The share of Sn replaced by Hf is to be found at which SnO2 (Pbcn) has a band gap of 6.39 eV, within 0.20 eV. Calculations are done with HSE06 in the unnamed code. Prior to these calculations, all structures had been relaxed with r2SCAN. Calculations are possible at 0, 25, 50, 75 and 100 % and at no other setting.

The search begins at 25 %, which gives 4.10 eV.

This lies below the target. For a second point, the run at 0 % gives 3.14 eV.

The last two runs, joined by a straight line, point to about 85 %. At 75 %, the nearest available, 5.51 eV is obtained.

Progress was made in the right direction, but more is needed. A run at 100 % gives 6.42 eV.

This is within the tolerance of the target, and the search ends.